# Matching a required density of Si2PbC3 (P3m1) through the pressure

I wanted to know at which pressure the density of Si2PbC3 (P3m1) would come to 6.736 g/cm³, within 0.010 g/cm³. This was worked out with PBEsol calculations in GPAW. Runs were possible only at the settings 0, 1.5, 3 and 6 GPa, so the calculations were limited to these values.

The search began at 0 GPa, with a result of 6.516 g/cm³.

At this point the value was too low. From physics, pressure raises the density. Following this, 3 GPa was run next and gave 6.629 g/cm³.

The last two runs, joined by a straight line, pointed to about 5.8 GPa. Since the nearest available setting was 6 GPa, the run was made there. It gave 6.737 g/cm³.

As this was close enough to 6.736 g/cm³, the search was finished.